# Biaxial strain in the (0001) plane as a means to set the band gap of MgZnSe2 (P3m1)

At which biaxial strain in the (0001) plane does the band gap of MgZnSe2 (P3m1) come to 1.600 eV, within 0.003 eV? This is answered with PBEsol in VASP 6.6.1. The calculations cover only the settings -1.6, -0.8, 0, +0.8 and +1.6 %.

The first run, at 0 %, gives 1.571 eV.
The value is too low. The direction is not yet known. A second run at +0.8 % gives 1.538 eV.
By a linear estimate from the last two runs, the target lies at about -0.70 %. The next run is at -0.8 %, the closest setting. It gives 1.594 eV.
The target is not yet reached, though the step went the right way. The next run at -1.6 % gives 1.609 eV.
The search ends without a match. -1.6 % and -0.8 % are adjacent settings, and their results bracket 1.600 eV. Neither is close enough. -0.8 % comes closest, at 1.594 eV. Between the two, a straight line crosses 1.600 eV at about -1.12 %.